Adjusting pressure to reach a chosen density in TiTa2NbN4 (P2/m)

Question: at which pressure does the density of TiTa2NbN4 (P2/m) reach 11.438 g/cm³, within 0.010 g/cm³? Calculations with PET-OMAD-S in UPET 0.3.1 are used to find out. Calculations are limited to 0, 1.5, 3 and 6 GPa.

Run 1, at 0 GPa, yields 11.324 g/cm³. Pressure raises the density. With the value too low, that points to 3 GPa as the next setting. Result: 11.439 g/cm³.

Close enough to 11.438 g/cm³. Stopped after two runs. Interpolation between the runs puts exactly 11.438 g/cm³ at about 2.97 GPa.